## Tuning the density of AlNi2W (Heusler) by pressure

Search for the pressure that brings the density of AlNi2W (Heusler) to 10.885 g/cm³, within 0.030 g/cm³. The values are calculated with PBEsol in VASP. Only the following settings are available: 0, 4, 8, 12 and 16 GPa.

The first run is at 16 GPa. It gives 11.572 g/cm³. Because pressure raises the density and the current value is too high, the next setting to try is 12 GPa. This yields 11.415 g/cm³. By a linear estimate the target lies near -1.5 GPa. The nearest setting available is 0 GPa. Result: 10.893 g/cm³. The tolerance is met. The search stops here.